To find which of 12 crystals that contain indium had an estimated Vickers hardness of 7.07 GPa (tolerance 0.30 GPa), I calculated the estimated Vickers hardness candidate by candidate using UPET with PET-OMAD-S. For each candidate, the bulk modulus from earlier calculations is shown in the table.

| candidate | structure | bulk modulus (GPa) |
|---|---|---|
| AlIn4As5 | R3m | 55 |
| AlIn2Sb3 | I-4m2 | 46 |
| In2B2SbAs2P | C2 | 84 |
| InAlN2 | P3m1 | 159 |
| AlInSbP | Cm | 57 |
| Ga6InSb7 | R3m | 46 |
| In3As2P | Imm2 | 56 |
| GaIn4P5 | I-4m2 | 68 |
| Ga3InAsN3 | P3m1 | 118 |
| Al2GaIn3N6 | P3m1 | 156 |
| Al3In2As5 | R3m | 61 |
| Al2In3SbP4 | Cm | 64 |

In earlier results for crystals that contain indium, the estimated Vickers hardness was mostly higher when the bulk modulus was higher, which I used to pick the next candidate.

1. The search began with AlInSbP, for which I got 3.69 GPa.
2. Since the value was too low, I went for Ga3InAsN3, with a higher bulk modulus of 118 GPa. It came out at 7.19 GPa.

Since that was close enough to 7.07 GPa, this crystal was the one sought.